### Which strain along [010] under uniaxial stress brings the volume per atom of TiWO4 (Cmmm) to a set value?

We look for the strain along [010] under uniaxial stress that brings the volume per atom of TiWO4 (Cmmm) to 11.16 Å³, with a tolerance of 0.01 Å³. Each run uses PBE in VASP. For this task, you pick your runs from 0, +1, +2 and +3 % and from nothing else.

The first run, at 0 %, gives 11.09 Å³. The current value is too low. From physics we know that stretching a crystal usually gives it more volume, so +1 % is the sensible next choice. It yields 11.16 Å³. With this result the search is complete.